For IrSb3 (Im-3), I searched for the strain along [111] under uniaxial stress that gives a volume per atom of 24.702 Å³, within 0.010 Å³. The runs used PBEsol in the unnamed code. I can only run it at -2.4, -1.6, -0.8 and 0 %.

I started at 0 %. That gives 24.949 Å³. Right now the value is too high. Since stretching a crystal usually gives it more volume, I moved to -0.8 %. The value there is 24.863 Å³.

A linear estimate through the last two runs points to about -2.30 %. -2.4 % is the nearest setting available, and it gives 24.700 Å³. That is close enough to the target of 24.702 Å³, and I stopped there.